## Adjusting the biaxial strain in its plane to obtain the required mean nearest-neighbour distance in MoTe2 (single layer)

Using GPAW 26.7.0 with PBEsol, a series of runs is made to locate the biaxial strain in its plane at which the mean nearest-neighbour distance of MoTe2 (single layer) matches 2.7069 Å to within 0.0006 Å. The available runs are restricted to -1, -0.5, 0, +0.5 and +1 %.

At -1 %, the starting point, the result is 2.6947 Å. The value so far is too low. Since stretching a crystal usually moves its atoms apart, the next setting lies on the side this indicates, and 0 % gives 2.7005 Å. Fitting a straight line to the last two results puts the target at roughly +1.10 %. The closest setting that can be used is +1 %, and it gives 2.7067 Å. This falls within tolerance, so the search is complete after three runs.